This search concerns Al2AsP (R3m). We want its volume per atom to come to 21.46 Å³, within 0.03 Å³, by choosing the biaxial strain in the (11-20) plane. Each setting is calculated with GFN1-xTB in tblite 0.8.0. Settings in between cannot be run. The allowed settings are 0, +0.75, +1.5 and +2.25 %.

At +1.5 %, the first run gives 21.88 Å³. The last result was too high. The next step follows from the fact that stretching a crystal usually gives it more volume. We therefore try +0.75 %. The run gives 21.66 Å³. Draw a straight line through the last two results. It meets the target near +0.07 %. The closest setting we can use is 0 %, which gives 21.45 Å³. The value lies within the tolerance. We stop after three runs.